**Search of crystals of space group Fm-3m for a set value of maximum zone-centre phonon frequency without LO shift**

A maximum zone-centre phonon frequency without LO shift of 277.58 cm⁻¹, to within 30.00 cm⁻¹, is sought among 9 crystals of space group Fm-3m. Each candidate in turn is calculated with PET-OMAD-S in UPET.

Values of the volume per atom for all candidates, obtained in earlier calculations, are collected in the table below.

```
candidate,volume per atom (Å³)
Li3As,14.0
Ba2RuH6,14.0
ScTaGe2S6,21.9
Cs2PdF6,20.1
Rb2NbSbO6,13.1
K2TaVO6,11.7
AgW2O6,12.7
Na3Sb,25.9
Cs2HfI6,42.2
```

Among crystals of space group Fm-3m, a larger volume per atom has mostly gone with a lower maximum zone-centre phonon frequency without LO shift in earlier results, and the choice of candidates is guided by this.

The first candidate is Cs2HfI6, with a maximum zone-centre phonon frequency without LO shift of 150.53 cm⁻¹.

The value is too low. A crystal with a smaller volume per atom is taken next, Na3Sb (25.9 Å³), and gives 163.47 cm⁻¹.

Since the result falls short of the target, ScTaGe2S6 is chosen next for its smaller volume per atom of 21.9 Å³. Its value is 499.47 cm⁻¹.

Summary of the unsuccessful search: according to the rule used and the results to date, the required volume per atom lies between 21.9 Å³ and 25.9 Å³. No candidate left untried falls in that range. Closest value: 163.47 cm⁻¹, obtained for Na3Sb.